**Finding the biaxial strain in the (100) plane at which AlSb (Pmmn) has a given Fermi velocity**

The task is to find the biaxial strain in the (100) plane at which AlSb (Pmmn) has a Fermi velocity of 7.205 ×10⁵ m/s. A deviation of 0.010 ×10⁵ m/s is allowed. Each run is a calculation with PBE, done in VASP. The allowed settings are -1.6, -0.8, 0, +0.8 and +1.6 %. We cannot run a calculation at any other setting.

The first setting is 0 %. The value there is 7.269 ×10⁵ m/s. We are too high, but one run cannot show the way. The next run is at -0.8 %. It gives 7.205 ×10⁵ m/s. The target of 7.205 ×10⁵ m/s is reached within the tolerance. The search ends after two runs.